A formation energy target and a screen of crystals of four elements

Among 10 crystals of four elements, which one reaches a formation energy of -0.4213 eV/atom, within 0.0700 eV/atom? Candidates are calculated one by one with PBEsol in VASP.

Here is the volume per atom for each candidate, taken from earlier calculations:

```
candidate,volume per atom (Å³)
Ca2TiSnO6 (Fm-3m),12.19
CaMgAgN (F-43m),16.78
CdSn2PbS4 (P4/mmm),23.22
TiTaCN (R3m),10.23
LiAuRh2Pb8 (P422),22.76
Al6SbAsP4 (Cm),22.13
Zn2BeSeS2 (Imm2),18.37
Ce2GaSb4As (I4mm),23.66
ZrWN2O2 (C2/m),13.87
AlInAsP (Cm),24.03
```

The choice is guided by a trend seen in earlier results for crystals of four elements: a larger volume per atom mostly goes with a higher formation energy.

I began with Zn2BeSeS2 and got a formation energy of -0.8295 eV/atom.

To bring the value up, LiAuRh2Pb8 is next, as its volume per atom is larger (22.76 Å³). The result is -0.0924 eV/atom.

From a linear estimate, the target should be near a volume per atom of 20.80 Å³. Among the remaining crystals, Al6SbAsP4 (22.13 Å³) is closest and gives -0.4472 eV/atom.

It falls within the tolerance, so the crystal has been found.